# SiO2 (P4_2/mnm): setting the mean nearest-neighbour distance through the choice of share of Si replaced by Ge

Which share of Si replaced by Ge brings the mean nearest-neighbour distance of SiO2 (P4_2/mnm) to 1.84 Å, within 0.01 Å? Calculations with MACE-MPA-0 in MACE 0.3.16 can answer this. No settings other than 0, 25, 50, 75 and 100 % can be used for the runs.

At 25 %, the calculation gives 1.79 Å. Too low, but with only one run the direction is unknown. A run at 75 % gave 1.84 Å. That is close enough to the target of 1.84 Å, and the search concludes after two runs.